For ZnCu2GeTe4 (I-42m), the biaxial strain in the (001) plane is varied until the mean nearest-neighbour distance equals 2.559 Å within 0.001 Å. Each run uses PBEsol in GPAW 26.7.0. Only the settings -0.5, 0, +0.5 and +1 % are accessible to the calculations.

The search starts at 0 %, which gives 2.556 Å.

The current value is too low. Since stretching a crystal usually moves its atoms apart, the next run moves to +0.5 %, which gives 2.559 Å.

That lies within the tolerance, so no further run is needed. Total: two runs.